Screening crystals that contain antimony by minimum optical phonon frequency

Which of 13 crystals that contain antimony has a minimum optical phonon frequency of 30 cm⁻¹, within 4 cm⁻¹? Each candidate is calculated in turn. The calculations use PBEsol in the unnamed plane-wave code. The bulk modulus of every candidate is known from earlier calculations. It is listed below.

```
candidate,bulk modulus (GPa)
In4Sb3As (P-43m),45.42
Ni2SbAs (P-6m2),140.91
Ga6SbAsP4 (Cm),75.15
CaMg2Sb2 (P-3m1),42.63
GaInSbN (R3m),71.40
GaCdSbSe (R3m),51.30
Al4SbAsP2 (I-42m),73.04
Ga2InSb3 (Imm2),48.14
InAu2SnSb (P3m1),74.67
IrSb3 (Im-3),109.46
ScNiSb (half-Heusler),115.38
GaIn3Sb3P (Pmm2),49.52
Tl3SbSe3 (R3m),22.85
```

The candidates are crystals that contain antimony. For such crystals that contain antimony, earlier results link a higher bulk modulus with a higher minimum optical phonon frequency in most cases. The choice relies on this link. The search starts with GaIn3Sb3P. The result is 35 cm⁻¹. Too high. The next pick is In4Sb3As, whose bulk modulus is lower, at 45.42 GPa. The result is 39 cm⁻¹. For In4Sb3As, the value went the wrong way. The rule of thumb failed here. The bulk modulus alone does not decide. The search continues. For CaMg2Sb2, chosen for its lower bulk modulus of 42.63 GPa after a result that was too high, the calculation gives 78 cm⁻¹. The value for CaMg2Sb2 lies further off than before. Other things besides the bulk modulus matter. The search proceeds. Since the result is above the target, I picked Tl3SbSe3, with a lower bulk modulus of 22.85 GPa. Its result is 28 cm⁻¹. This crystal is the one sought. The search ends.